Which crystal has an elastic constant C33 of 297.8 GPa, within 9.0 GPa? There are 13 crystals of two elements to choose from. We calculate the elastic constant C33 for one at a time, with PBEsol in VASP 6.6.1. We already know the volume per atom of every candidate from earlier calculations. The values are as follows.

```
candidate         volume per atom (Å³)
Ga2S3 (R-3c)                     17.95
HfO2 (I4_1/amd)                  13.76
SiSn2 (I4_1/amd)                 22.91
AgPt (P-3m1)                     15.65
ZnSe (P4_2/mnm)                  23.64
Al4C3 (R-3m)                     11.49
NiAg (P4/mmm)                    13.44
Ti2Zn (P6_3/mmc)                 15.52
NiPt (P4/mmm)                    12.83
LaN (P6_3/mmc)                   20.92
Nb2Mo (I4/mmm)                   16.65
ScAu (CsCl type)                 18.91
SrSn2 (P6/mmm)                   31.85
```

What do earlier results tell us? For crystals of two elements, the elastic constant C33 is mostly lower when the volume per atom is larger. We pick candidates with this in mind.

First we calculate HfO2. This gives 233.6 GPa. The result lies below the target. So we turn to Al4C3, which has a smaller volume per atom of 11.49 Å³. Its value is 371.2 GPa. A straight line through the last two results puts the target at a volume per atom of about 12.70 Å³. Of the crystals left, NiPt comes nearest, with 12.83 Å³. It gives 306.5 GPa. So this is the crystal we wanted. The search took three runs.